A crystal with an electron affinity of 2.88 eV, within a tolerance of 0.10 eV, is sought among 11 films with (11-20) faces. Calculations are performed one crystal at a time, with PBE in the unnamed plane-wave code.

For each candidate, the band gap has been obtained in earlier calculations. These values are listed here.

| candidate | crystal structure | film | band gap (eV) |
|---|---|---|---|
| Ga5AsP4(11-20) | R3m | 5.9 Å | 0.480 |
| MgZn3O4(11-20) | R-3m | 7.6 Å | 0.164 |
| Ga4SbAsP2(11-20) | R3m | 8.1 Å | 1.047 |
| NaLaSeO(11-20) | R3m | 8.0 Å | 2.350 |
| Zn3CdO4(11-20) | P3m1 | 5.0 Å | 1.303 |
| Ga3InSb2As2(11-20) | P3m1 | 4.3 Å | 1.494 |
| K4ZnP2(11-20) | R-3m | 11.3 Å | 0.555 |
| LaAgO2(11-20) | P6_3/mmc | 7.7 Å | 2.453 |
| GaIn3As4(11-20) | R3m | 10.8 Å | 0.636 |
| Al3As2P(11-20) | P3m1 | 6.0 Å | 0.361 |
| SiGe(11-20) | wurtzite | 5.9 Å, H-capped | 2.187 |

Among films with (11-20) faces, a larger band gap has mostly been found together with a smaller electron affinity in earlier results, and the search is guided accordingly.

A first calculation for LaAgO2(11-20) gave an electron affinity of 1.85 eV.

As the last result is too low, Ga3InSb2As2(11-20), with a smaller band gap (1.494 eV), was calculated next and gave 3.73 eV.

Joining the last two results by a straight line, the target corresponds to a band gap of approximately 1.928 eV. The calculation for SiGe(11-20), the nearest remaining candidate at 2.187 eV, gave 2.91 eV.

With this result inside the tolerance, the search among the crystals was concluded after three runs.